**Effect of strain along [11-20] under uniaxial stress on the transverse strain of LaCeBr6 (P-6)**

The search determines the strain along [11-20] under uniaxial stress at which the transverse strain of LaCeBr6 (P-6) reaches -0.5 % to within 0.1 %, using PET-OMat-S calculations in UPET. Values exist only at -2, -1, +1 and +2 %, with no intermediate settings.

Run one, at -1 %, gives 0.2 %. With the current value too high, the search moves to +1 %, because a crystal that is stretched in one direction usually shrinks across it. This setting gives -0.2 %. By a straight line through the two latest runs, the target lies at about +2.5 %, so +2 % is next, giving -0.5 %. This is within the tolerance of the target, and the search ends.